Which biaxial strain in the (010) plane brings the band gap of Ba2SiO4 (Pnma) to 5.040 eV, within 0.010 eV? The answer is sought with PBE+D4 in CP2K. The geometries come from an earlier relaxation with PBEsol. Calculations are available only at the following settings: -1.5, -0.75, 0, +0.75 and +1.5 %.

At 0 %, the result is 4.988 eV. The value is below the target, but the direction is not yet known, so we try +0.75 %. This gives 4.946 eV. The last two runs, joined by a straight line, point to about -0.93 %. The run at -0.75 %, the nearest setting, gives 5.036 eV. Here the result meets the tolerance, and the search ends.

For reference, the runs are repeated below in the sequence in which they were performed.

```
strain (%)  band gap (eV)
0                   4.988
0.75                4.946
-0.75               5.036
```